The aim here is to find the biaxial strain in the (001) plane at which Al2GaIn5N8 (Cm) has a mean nearest-neighbour distance of 2.0096 Å, within 0.0008 Å. The mean nearest-neighbour distance was calculated with CHGNet 0.3.0 in the chgnet package. Runs could be performed only at -3.6, -2.4, -1.2 and 0 %.

At 0 %, the first calculation yields 2.0161 Å. Our value is too high. We know that stretching a crystal usually moves its atoms apart, so the next setting to try is -2.4 %, and it yields 2.0043 Å. Fitting a straight line to the last two points gives an estimate of about -1.3 %. The next run is at the nearest available setting, -1.2 %, and gives 2.0099 Å. The result falls within the tolerance, which completes the search after three runs.